**A screen of crystals that contain platinum by density**

This page records a search among 12 crystals that contain platinum for a density of 12.505 g/cm³ (tolerance 0.500 g/cm³). Each candidate was calculated individually with PET-MAD-S 1.6 as implemented in UPET.

For every candidate, the mean atomic mass is known beforehand and given below.

| candidate | structure | mean atomic mass (u) |
|---|---|---|
| BaSrHf2Pt4Bi4 | R3m | 183.18 |
| K2PtF4 | P4/mmm | 49.90 |
| AgPtRu2 | P3m1 | 126.27 |
| Pt2WMo | Pm | 167.49 |
| AgAu3PtIr | P4mm | 181.01 |
| Cs2Pt3S4 | Fmmm | 108.81 |
| Cu2Pt | C2/m | 107.39 |
| LiGa2Pt | Heusler | 85.37 |
| PtSn3S8 | R-3m | 67.31 |
| Ca2ZnPt | Amm2 | 85.15 |
| CuPtSn2 | P-3m1 | 124.01 |
| TiTaZnPt | P4mm | 122.32 |

Among crystals that contain platinum, a higher mean atomic mass has in earlier results mostly gone together with a higher density, and the search makes use of this.

The first candidate is AgPtRu2, whose density comes out as 14.124 g/cm³. The value lies above the target. Cs2Pt3S4, whose mean atomic mass is lower at 108.81 u, is therefore calculated next and gives 6.556 g/cm³. The last two results define a straight line. It reaches the target at a mean atomic mass of about 122.53 u. Among those left, TiTaZnPt is closest, at 122.32 u, and gives 12.742 g/cm³. Since the value is within the tolerance, this crystal is identified as the one sought, and no further candidates need to be examined.